**Finding the pressure that gives AlRh (CsCl type) the wanted change in volume per atom**

I searched for the pressure that gave AlRh (CsCl type) a change in volume per atom of -1.3 % within 0.1 %, calculating each setting with r2SCAN in the unnamed code. The calculations could only be run at 1.5, 3, 4.5 and 6 GPa.

The first run, at 6 GPa, gave -2.6 %. The result from the first run, made at an end setting, was too low. Because no setting existed past that end, the search could only continue in one direction, and 4.5 GPa gave -2.0 %. The last two runs, joined by a straight line, pointed to about 2.8 GPa. The closest setting I could use was 3 GPa, and it gave -1.3 %. Since that was close enough to -1.3 %, no further runs were needed.